### Selecting among barium-doped crystals by change in volume per atom

Goal: a change in volume per atom of 0.82 %, within 0.20 %, among 11 barium-doped crystals. Candidates are calculated singly with PBEsol in Quantum ESPRESSO.

Previous calculations supply the distance to the site's neighbours for all candidates. They are collected in the following table.

\begin{tabular}{lrrr}
\hline
candidate & crystal structure & defect & mean distance to neighbours (Å) \\
\hline
K4ZnAsP & R3m & Ba-doped, cell of 28 atoms & 3.6797 \\
LaPt5 & P6/mmm & Ba-doped, cell of 36 atoms & 3.3782 \\
CsRb3H4 & Pm-3m & Ba-doped, cell of 32 atoms & 2.7184 \\
NaLiNb2O6 & R3 & Ba-doped, cell of 40 atoms & 2.6484 \\
LaP & rock salt & Ba-doped, cell of 32 atoms & 3.1124 \\
Y2TaNbO8 & C2 & Ba-doped, cell of 24 atoms & 2.5875 \\
KLaTi2O6 & Pmm2 & Ba-doped, cell of 40 atoms & 2.8144 \\
SrTiO3 & cubic perovskite & Ba-doped, cell of 40 atoms & 2.7970 \\
Cs2ClF & R-3m & Ba-doped, −1.2\% biaxial strain in the (0001) plane, cell of 28 atoms & 2.8446 \\
LaB6 & Pm-3m & Ba-doped, cell of 56 atoms & 3.0579 \\
YSc3InN5 & I4mm & Ba-doped, cell of 50 atoms & 2.5464 \\
\hline
\end{tabular}

The choice of candidate rests on a trend from earlier results for barium-doped crystals. Those with a larger distance to the site's neighbours mostly show a smaller change in volume per atom.

First comes Ba-doped Y2TaNbO8, whose change in volume per atom is 6.21 %. The value exceeds the target. A crystal with a larger distance to the site's neighbours is next, Ba-doped LaPt5 with 3.3782 Å, and it gives 0.57 %. The result is too low. With a smaller distance to the site's neighbours of 3.0579 Å, Ba-doped LaB6 is next and gives 0.94 %. The match is within the tolerance, so the search over crystals is complete.